**The density of states near the Fermi level of films with (010) faces that contain germanium and the selection of a candidate**

This section seeks, among 12 films with (010) faces that contain germanium, one whose density of states near the Fermi level is 0.39 states/eV per atom within 0.02 states/eV per atom. Each candidate is calculated in turn with PBE in the unnamed plane-wave code.

The table below lists the mean nearest-neighbour distance of each candidate, taken from earlier calculations.

```
candidate,crystal structure,film,mean nearest-neighbour distance (Å)
NiPtGe2(010),Pmn2_1,11.2 Å,2.448
SiGe2Pb(010),Pmn2_1,8.5 Å,2.483
Si3Ge4Sn2C(010),Imm2,7.9 Å,2.343
Ti3CoPd2Ge3(010),Amm2,22.9 Å,2.504
Si3Ge4SnPbC(010),Cm,7.8 Å,2.273
Hf3CoPd2Ge3(010),Amm2,17.7 Å,2.586
Hf2W10Si15Ge3(010),–,"12 Å, Hf at the surface",2.569
PdPtSiGe(010),P2_1/m,7.2 Å,2.416
Pt2SiGe(010),Pmc2_1,18.2 Å,2.429
Si3Ge3Sn2C2(010),Cm,7.5 Å,2.093
TaNi4Si2Ge(010),–,"12 Å, Ta at the surface",2.337
TiNbGe4(010),Amm2,3.7 Å,2.620
```

Among films with (010) faces that contain germanium, a larger mean nearest-neighbour distance has mostly gone with a higher density of states near the Fermi level in earlier results, and the choice of candidates follows this. Starting with Hf2W10Si15Ge3(010), the calculation gives 0.68 states/eV per atom. To bring the value down, the next candidate is Si3Ge4Sn2C(010), whose mean nearest-neighbour distance is smaller at 2.343 Å. The result is 0.36 states/eV per atom. Since the value is too low, a crystal with a larger mean nearest-neighbour distance is chosen next. This is PdPtSiGe(010), with 2.416 Å, and it gives 0.36 states/eV per atom. With the value too low, NiPtGe2(010) follows, having a larger mean nearest-neighbour distance of 2.448 Å. It gives 0.38 states/eV per atom. This crystal is therefore the one that was sought.